Target for this series: a basal-plane lattice thermal conductivity at 300 K of 37.17 W/(m K) for AlInP2 (P-4m2), within 0.08 W/(m K), by adjusting the strain along [100] under uniaxial stress. Calculations are done with PET-OMat-S in UPET. Calculations could be carried out only at the following settings: -3.6, -2.4, -1.2 and 0 %.

The initial run at -1.2 % returned 37.87 W/(m K). The value exceeds the target, and one run alone does not indicate the direction. A second run at -2.4 % gave 37.59 W/(m K). The last two results, joined by a straight line, indicate roughly -4.2 %. At -3.6 %, the closest setting, the result was 37.15 W/(m K). The result agrees with the target of 37.17 W/(m K) within the tolerance, so no further runs are needed. The search took three runs.